**A crystal among crystals of space group C2/m with the target maximum zone-centre phonon frequency without LO shift**

To find which of 9 crystals of space group C2/m has a maximum zone-centre phonon frequency without LO shift within 20.00 cm⁻¹ of 666.27 cm⁻¹, I calculated the candidates in turn with MACE-MPA-0, using MACE.

I already had the mean atomic mass for all of them:

```
candidate    mean atomic mass (u)
CoRu                           80
SnPb3Te2Se2                   144
Pd3Pt2                        142
Li5TaSe5                       56
Ta2Co3IrRu2                   117
Mg4SiGeO8                      23
Sr2ZrSnO6                      48
NiCu6                          63
LiAu7O4                       121
```

Earlier results for crystals of space group C2/m show that those with a higher mean atomic mass mostly have a lower maximum zone-centre phonon frequency without LO shift, so I used that to guide my choice. For Pd3Pt2, my first calculation, I got 195.77 cm⁻¹. That was too low. I tried Li5TaSe5 next, with a mean atomic mass of 56 u, which is lower, and found 352.02 cm⁻¹. Too low. Next I took Mg4SiGeO8, whose mean atomic mass is lower (23 u), and got 678.92 cm⁻¹. So this one fits, and I did not need to look further.